Finding the strain along [001] under uniaxial stress that gives Si2GeO6 (C222) a chosen minimum direct gap

I tried to determine the strain along [001] under uniaxial stress at which Si2GeO6 (C222) reaches a minimum direct gap of 4.267 eV, allowing a deviation of 0.006 eV. All runs were done with LDA in GPAW 26.7.0. Before these calculations, I had relaxed the crystal structures with PBE. I could only run the calculations at -2, -1, 0, +1 and +2 %.

I began with a run at 0 %, which gave 4.214 eV. The first result was too low. To see which direction would bring it up, I also calculated at -2 % and got 4.284 eV. One of the runs at -2 % and 0 % was above the target and the other below, so I chose -1 % between them and got 4.252 eV. I found no setting that works. The neighbouring settings -2 % and -1 % give results on either side of 4.267 eV, yet both are outside the tolerance. Of the two, -1 % comes closest with 4.252 eV, and a linear estimate puts the target at about -1.5 %.

I have collected every run in the following table, keeping the order in which they were done.

<table>
<tr><th>strain (%)</th><th>minimum direct gap (eV)</th></tr>
<tr><td>0</td><td>4.214</td></tr>
<tr><td>-2</td><td>4.284</td></tr>
<tr><td>-1</td><td>4.252</td></tr>
</table>